**Finding the biaxial strain in the (11-20) plane that gives In2SbP (P3m1) its desired mean nearest-neighbour distance**

Calculations with PBEsol, performed in VASP, are used to locate the biaxial strain in the (11-20) plane at which In2SbP (P3m1) has a mean nearest-neighbour distance of 2.614 Å, within 0.001 Å. Calculations are available only at the following settings: -0.5, 0, +0.5 and +1 %.

At 0 %, the starting point, the calculation returns 2.622 Å.

It is well established that stretching a crystal usually moves its atoms apart. As the current result was too high, the setting -0.5 % was the sensible next choice, and it returned 2.615 Å.

This meets the target within the tolerance, and two runs were needed in all.